The aim of this search is to find the biaxial strain in its plane at which the minimum direct gap of PbSe (single layer) reaches 1.922 eV, within 0.008 eV. Each setting is checked by a calculation with LAK in VASP. The structures used here were relaxed beforehand with PBEsol, a separate method from the one used for the properties. The available settings are -2, -1, 0, +1 and +2 %, and runs at any other setting are not possible.

The search begins at -2 %, where the calculation gives 1.753 eV. With the starting setting at the edge of what is available and its result below the target, the search can only proceed in one direction. It moves to -1 %, where the calculation returns 1.799 eV.

From the last two points, a linear estimate places the target at roughly +1.7 %. The run at +2 %, the closest setting on offer, returns 1.922 eV. Since the result falls inside the tolerance, the search is complete after three runs.